# Searching crystals that contain aluminium for a target minimum direct gap

We searched 11 crystals that contain aluminium for one with a minimum direct gap of 3.55 eV, within 0.10 eV. Each candidate was calculated in turn with r2SCAN in VASP.

For each candidate, the mean nearest-neighbour distance is known from earlier calculations, as shown in the following table.

| candidate | mean nearest-neighbour distance (Å) |
|---|---|
| LaMgAlO4 (I4mm) | 1.88 |
| AlHO2 (Pa-3) | 1.37 |
| AlGaIn2N4 (Cmmm) | 2.09 |
| AlGa2Sb3 (Pm) | 2.66 |
| SrZrAl2O6 (P4/mmm) | 1.98 |
| Al2GaAsP2 (I-4m2) | 2.39 |
| AlGaInN3 (P2_1) | 1.94 |
| Al6SbAs2P3 (Cm) | 2.41 |
| Al2GaN3 (Immm) | 2.03 |
| Sc2AlGaSe6 (Cm) | 2.52 |
| Al2GaSbP2 (P3m1) | 2.41 |

Among crystals that contain aluminium, a larger mean nearest-neighbour distance mostly goes with a smaller minimum direct gap, according to earlier results. This trend guided the search. Al6SbAs2P3 was calculated first. It gives 1.14 eV. The result falls short of the target. AlGaInN3, with its smaller mean nearest-neighbour distance of 1.94 Å, gives 2.13 eV. To raise the result, we chose LaMgAlO4, whose mean nearest-neighbour distance is smaller (1.88 Å). This gives 3.48 eV. Its value matches 3.55 eV within the tolerance, so this crystal is the one we looked for.